Which of 9 crystals of three elements gives a maximum zone-centre phonon frequency without LO shift of 544.1 cm⁻¹? We accept results within 30.0 cm⁻¹. Calculations use PBEsol in VASP 6.6.1, one candidate at a time. Earlier calculations cover the volume per atom of each candidate. The values are collected in this table.

```
candidate  structure  volume per atom (Å³)
Mg2PCl           R3m                 24.80
WMoSi4            P2                 13.28
InAu2Sb         Pmmn                 22.45
HfIn3N4        Pm-3m                 12.61
MgTeO4          Cmcm                 13.26
ZnPbSe2         R-3m                 22.98
Na2SO4          Cmcm                 12.47
B2PN           I-42d                  8.50
TiCr3N4        Pm-3m                  8.74
```

In earlier results for crystals of three elements, candidates whose volume per atom is larger mostly have a maximum zone-centre phonon frequency without LO shift that is lower. We rely on this when choosing. Candidate 1 is Mg2PCl. It gives 395.3 cm⁻¹. Too low. We move to a smaller volume per atom and try InAu2Sb (22.45 Å³). The result is 176.1 cm⁻¹. The result for InAu2Sb does not follow the trend. The volume per atom is not the only thing that counts. Since the value is too low, we look for a smaller volume per atom. WMoSi4 has 13.28 Å³. It gives 451.3 cm⁻¹. A linear estimate from the last two points suggests a volume per atom near 10.19 Å³. The closest remaining crystal is TiCr3N4, at 8.74 Å³. The result is 545.2 cm⁻¹. This crystal matches the target within the tolerance. The search is done.